For Be4Te3Se (P-4m2), the minimum direct gap should reach 2.38 eV, within 0.01 eV. The pressure needed is found with HSE06 in VASP. The choice is limited to 0, 2, 4 and 6 GPa, since runs are possible only there.

The search starts at 0 GPa, which gives 2.60 eV. At the first setting, which lies at one end of those available, the value is too high. It follows that the next candidate is 2 GPa. This run gives 2.53 eV. A linear estimate from the last two runs puts the target near 6.3 GPa. The closest available setting is 6 GPa, which gives 2.38 eV. That lies close enough to the target of 2.38 eV, and the search stops here.